The aim is to find which of 14 crystals that contain oxygen has a maximum zone-centre phonon frequency without LO shift of 939.7 cm⁻¹, within 20.0 cm⁻¹. The maximum zone-centre phonon frequency without LO shift is calculated for one candidate at a time with LDA in Quantum ESPRESSO.

Earlier calculations give the mean nearest-neighbour distance for every candidate, as shown in the following table.

```
candidate  structure  mean nearest-neighbour distance (Å)
BaZr2PbO6       Cmmm                                2.199
CdO         P4_2/mnm                                2.134
ScAlCu2O4      P-3m1                                1.855
Mg2ZnO3        P-3m1                                2.081
HfTiO4         I-4m2                                1.962
BaZr2PbO6         Cm                                2.139
BaSrO2          R-3m                                2.602
K3ClO          Pm-3m                                2.695
ScInCu2O4      P-3m1                                1.876
LaClO         P4/nmm                                2.586
MgSiO3           R-3                                1.801
ZnO         wurtzite                                1.946
Li3ClO         Pm-3m                                2.043
CO2            Fd-3m                                1.359
```

The candidates are crystals that contain oxygen. For such crystals that contain oxygen, earlier results link a larger mean nearest-neighbour distance with a lower maximum zone-centre phonon frequency without LO shift in most cases. The choice relies on this link. The first calculation, for HfTiO4, yields a maximum zone-centre phonon frequency without LO shift of 702.6 cm⁻¹. The value falls short of the target, so the search moves to a smaller mean nearest-neighbour distance. MgSiO3, at 1.801 Å, gives 786.3 cm⁻¹. Fitting a straight line to the last two points gives a target mean nearest-neighbour distance near 1.506 Å. CO2, with 1.359 Å, is the nearest candidate left and gives 1397.4 cm⁻¹. No remaining candidate has a mean nearest-neighbour distance between 1.359 Å and 1.801 Å, which is where the results and the search rule place the wanted crystal. The search therefore ends without a match after three runs. Of the crystals computed, MgSiO3 came closest, with 786.3 cm⁻¹.